## Biaxial strain in the (0001) plane needed for a target strain normal to the plane in MgZn4S5 (R3m)

Target: a strain normal to the plane of 0.8 % for MgZn4S5 (R3m), within 0.2 %. Setting varied: biaxial strain in the (0001) plane. Method: PET-OMat-S in UPET 0.3.1. Values are available at -3, -1.5, +1.5 and +3 %. Other settings have no entries.

We start at +3 %. This gives -1.8 %. The value so far is too low. Since a crystal that is stretched in a plane usually gets thinner across it, the next run uses -1.5 %. It gives 0.9 %. That is within the tolerance. In total the search took two runs.